Our question concerns Sc4Al2InN7 (R3m): for which strain along [1-100] under uniaxial stress is its volume per atom equal to 10.95 Å³, within a tolerance of 0.01 Å³? We answer it by calculation, using UPET 0.3.1 with PET-OMat-S. Only the settings -0.75, 0, +0.75 and +1.5 % are available for the calculations.

We begin at -0.75 % and obtain 10.82 Å³. The value so far is too low. We know that stretching a crystal usually gives it more volume, so the next setting to try is 0 %. It gives 10.86 Å³. The last two runs define a straight line, which crosses the target at approximately +1.69 %. At the nearest available setting, +1.5 %, we obtain 10.95 Å³. The value agrees with the target of 10.95 Å³ within the tolerance, which concludes the search after three runs.